### Target mean nearest-neighbour distance for NbP (I4_1md) and the biaxial strain in the (001) plane that gets there

We want the biaxial strain in the (001) plane that brings the mean nearest-neighbour distance of NbP (I4_1md) to 2.515 Å, give or take 0.001 Å. Calculations with PBEsol, run in VASP 6.6.1, are used to find it. The set-up allows -2, -1, 0, +1 and +2 % only, so any answer has to come from one of these.

The first run, at 0 %, gives 2.517 Å.

−2 % was chosen next because stretching a crystal usually moves its atoms apart and the last value was too high. It comes out at 2.497 Å.

Since the results at −2 % and 0 % bracket the target, we try −1 %, which lies between them, and get 2.510 Å.

No setting hits the target. −1 % and 0 % are neighbours and 2.515 Å lies between their results, but neither is within the tolerance. Closest is 0 % at 2.517 Å. A straight line between the two reaches 2.515 Å at about −0.3 %.